The aim is to find which of 10 crystals that contain aluminium has a band gap of 1.526 eV, within 0.100 eV. The band gap is calculated for one candidate at a time, with PBE in SIESTA 5.4.2. Before these calculations, all structures were relaxed with PBEsol.

For all candidates, the mean atomic mass is known in advance. It is listed in the following table.

```
candidate      structure  mean atomic mass (u)
GaAlSb2              R3m                  85.1
Al5GaSb6              Pm                  77.9
Al2GaInO6             Cm                  33.5
LuMgAl3In3         P-4m2                  78.1
Ta2AlC              R-3m                 100.2
AlGa2InO6             R3                  37.7
Al3In3SbAs3P2       P31m                  69.5
Al4CuRh           P4/mmm                  45.7
Al4Ga3InN8            Pm                  34.0
TaAlWMo            F-43m                 121.9
```

Earlier results for crystals that contain aluminium show that those with a higher mean atomic mass mostly have a smaller band gap. This guides the choice of candidates. LuMgAl3In3 is calculated first. The result is 0.000 eV. Since the result is too low, AlGa2InO6 is chosen next for its lower mean atomic mass of 37.7 u. It yields 2.651 eV. A straight line through the last two points indicates a mean atomic mass of about 54.8 u, and Al4CuRh, whose mean atomic mass of 45.7 u is the nearest among the rest, returns 0.000 eV. The search closes here without a result. The rule that guided it, applied to the values obtained, calls for a mean atomic mass from 37.7 u to 45.7 u. No untried candidate lies in that range. Of the crystals computed, AlGa2InO6 came closest, with 2.651 eV.